For K2NaCl3 (P-3m1), the biaxial strain in the (0001) plane is sought that yields a mean nearest-neighbour distance of 2.990 Å, with a tolerance of 0.002 Å. Answers are obtained from PBEsol calculations carried out with VASP. The set of settings at which runs were possible comprises -1.5, -0.75, 0, +0.75 and +1.5 % and no others.

At 0 %, the first result is 2.984 Å. The value obtained so far is too low. Since stretching a crystal usually moves its atoms apart, the next run used +1.5 %, which gave 3.001 Å. The straight line through the preceding two runs meets the target at roughly +0.53 %. At the nearest available setting, +0.75 %, the result is 2.993 Å. Although 0 % and +0.75 % are neighbouring settings whose results enclose the target of 2.990 Å, both remain outside the tolerance. The search therefore ends without a match. The closest result, 2.993 Å, belongs to +0.75 %, and interpolation suggests that the target would be reached at about +0.50 %.

The table below lists each of the runs discussed, in the order of execution.

```
strain (%)	mean nearest-neighbour distance (Å)
0	2.984
1.5	3.001
0.75	2.993
```